**Finding the pressure that gives MgO (rock salt) a wanted phonon-limited electron mobility at 300 K**

For MgO (rock salt), we look for the pressure that brings the phonon-limited electron mobility at 300 K to 327 cm²/(V s), within 2 cm²/(V s). Each setting is calculated with PBEsol, using Quantum ESPRESSO 7.5. Mobilities combine HSE06 bands (VASP) with GGA electron–phonon couplings (Quantum ESPRESSO). Only the following settings can be run: 0, 3, 6 and 9 GPa.

The first run, at 0 GPa, gives 297 cm²/(V s).

First run: extreme setting, value too low. Only the settings on one side remain, so 6 GPa comes next. Result: 326 cm²/(V s). That is close enough to the target 327 cm²/(V s), and the search ends after two runs.